## Target work function search across sheets that contain titanium

We search 12 sheets that contain titanium for one with a work function of 5.26 eV, give or take 0.04 eV, running PBEsol in VASP for one candidate at a time.

Earlier calculations supply the mean nearest-neighbour distance of the candidates. They appear in the following table.

| candidate | mean nearest-neighbour distance (Å) |
|---|---|
| TiReS4 | 2.3730 |
| HfTiSe4 | 2.5717 |
| Zr2Ti2TeSe7 | 2.5868 |
| TiWSe4 | 2.5259 |
| TiTeS | 2.5161 |
| TiSnTe2Se2 | 2.6377 |
| TiVO4 | 1.9346 |
| TiMoTe4 | 2.7303 |
| TiMoS4 | 2.3916 |
| Hf4TiSe10 | 2.6164 |
| TiMoSe4 | 2.5209 |
| Ti2Sn2Se7S | 2.5321 |

The choice follows a trend from earlier results: in sheets that contain titanium, the mean nearest-neighbour distance and work function mostly move in opposite directions, so a larger mean nearest-neighbour distance points to a smaller work function.

We start with TiSnTe2Se2 and get 5.16 eV. Since the value is too low, we try HfTiSe4, which has a smaller mean nearest-neighbour distance (2.5717 Å). Result: 5.31 eV. We fit a straight line to the last two results and find a mean nearest-neighbour distance of about 2.5937 Å. Among the rest, Zr2Ti2TeSe7 (2.5868 Å) is nearest. It gives 5.24 eV. This is the crystal we want, and the search ends.